Calculations with PBE+D3(BJ)+SOC in SIESTA 5.4.2 are used to find out at which biaxial strain in the (110) plane the strain normal to the plane of SrF2 (fluorite) equals 1.909 %, within 0.200 %. Only the following settings are available for runs: -2, -1, +1 and +2 %.

The first run, at −1 %, gives 0.867 %. At this stage the value is too low. Physics helps with the next step: a crystal that is stretched in a plane usually gets thinner across it. We therefore choose −2 %, which gives 1.772 %. Since this is within the tolerance, the search is finished after two runs.